Calculations with LDA in the unnamed plane-wave code are used to determine the share of Ge replaced by Si at which Ge3N4 (P31c) has a formation energy of −1.0631 eV/atom, to within 0.0400 eV/atom. Calculations are available only at the following settings: 25, 66.7, 75 and 100 %.

We begin at 25 %, where the calculation yields −0.6155 eV/atom. With the extreme setting already giving too high a value, the search can only proceed in one direction. The next run therefore uses 75 %, and the value it gives is −1.1631 eV/atom. A linear estimate from the last two results places the target near 65.9 %. We therefore run at 66.7 %, the closest available setting, and obtain −1.0707 eV/atom. The value falls within the tolerance, and the search stops here, having used three runs.